### Setting the volume per atom of Si5C3 (Pm) by pressure

Target: a volume per atom of 10.7 Å³ ± 0.1 Å³ for Si5C3 (Pm). Setting varied: pressure. Method: PBEsol in Quantum ESPRESSO. Runs are available only at 0, 3, 6 and 12 GPa.

The first run, at 6 GPa, gives 11.1 Å³.

The current value is too high, and pressure lowers the volume per atom. This points to 12 GPa as the next setting. It gives 10.7 Å³.

The search ends at 12 GPa, where the value of 10.7 Å³ is within tolerance.